**Search among crystals that contain zirconium for a prescribed formation energy**

Target: a formation energy of −2.9350 eV/atom within 0.1000 eV/atom, among 11 crystals that contain zirconium. Each candidate was calculated individually with PBEsol using VASP. The candidates and their volumes per atom, as obtained in earlier calculations, are as follows.

| candidate | volume per atom (Å³) |
|---|---|
| ZrCd3 (Cu3Au type) | 20.5 |
| ZrHfNb2O8 (Amm2) | 10.6 |
| Zr7Co6 (R-3m) | 15.6 |
| Zr3N (R-3c) | 17.7 |
| KLaZrRuO6 (F-43m) | 12.8 |
| SrZrSb2 (R-3m) | 29.1 |
| Zr2HfSiN4 (Pmm2) | 10.9 |
| Zr2HfTiN4 (Cccm) | 11.1 |
| Zr2TiNbN2 (Amm2) | 14.2 |
| Zr2HfGeO8 (Pmm2) | 10.8 |
| ZrSn3O6 (P4/mmm) | 13.7 |

The choice of candidates relied on earlier results for crystals that contain zirconium, in which the formation energy is mostly higher where the volume per atom is larger. Starting with ZrCd3, the formation energy comes out as −0.1393 eV/atom. Since the value exceeds the target, ZrHfNb2O8 was taken next because of its smaller volume per atom of 10.6 Å³. The result is −3.0147 eV/atom. This crystal meets the criterion, and the search stops here.